# Finding a crystal with a chosen band gap among crystals of space group C2

We have 12 crystals of space group C2 and want the one whose band gap is 0.94 eV, give or take 0.10 eV. Each candidate is calculated separately with r2SCAN in the unnamed plane-wave code. From earlier calculations we already know the mean nearest-neighbour distance of each candidate:

```
candidate,mean nearest-neighbour distance (Å)
LuInSi2O7,1.725
Cd6TeS5,2.568
Al3Ga2P5,2.367
Zn2Cd2Te3Se,2.594
Zn2Cd4Te3S3,2.529
Ta3WSi8,2.522
Zn3Si2GeP6,2.297
Sn3CO8,1.761
Si2GeSnO8,1.658
Ge3SnSe8,2.382
Y2Sc3AlN6,2.167
Si2SnO6,1.652
```

A rule of thumb from earlier work on crystals of space group C2: where the mean nearest-neighbour distance is larger, the band gap is mostly smaller. This guides the choice here.

I started with Sn3CO8, which gives 1.80 eV. To bring the value down, the next candidate needs a larger mean nearest-neighbour distance. That is Zn3Si2GeP6, with 2.297 Å, which gives 0.89 eV. So this crystal is the one, found after two runs.